## Finding the strain along [110] under uniaxial stress that gives Zr3HfO8 (I-42m) a chosen density

This section looks for the strain along [110] under uniaxial stress at which Zr3HfO8 (I-42m) has a density of 7.30 g/cm³. A deviation of 0.01 g/cm³ is allowed. The calculations use PBEsol in Quantum ESPRESSO 7.5. We were limited to runs at -2, -1, 0, +1 and +2 %.

The first calculation is at -2 %. The result is 7.32 g/cm³. So far the result is too high. Since stretching a crystal usually lowers its density, the next setting should be 0 %. The run with 0 % gives 7.27 g/cm³. Following a straight line through the last two points, the target lies near -1.2 %. The next run is therefore at -1 %. It gives 7.30 g/cm³. This value is close enough to 7.30 g/cm³. No further runs are needed.

Here are all the runs in the order they were carried out.

| strain (%) | density (g/cm³) |
|---|---|
| -2 | 7.32 |
| 0 | 7.27 |
| -1 | 7.30 |